The aim is a density of 3.25 g/cm³ for SiC (R3m), within 0.01 g/cm³. The biaxial strain in the (0001) plane required is searched for with PBEsol in VASP. Calculations are available for -1.5, -0.75, 0, +0.75 and +1.5 % only.

A first run at 0 % gives 3.22 g/cm³. The result is too low, and stretching a crystal usually lowers its density. The next setting is therefore -0.75 %, for which 3.26 g/cm³ is obtained. This is within the tolerance, and the search is ended. An interpolation between the runs gives about -0.563 % as the setting for exactly 3.25 g/cm³.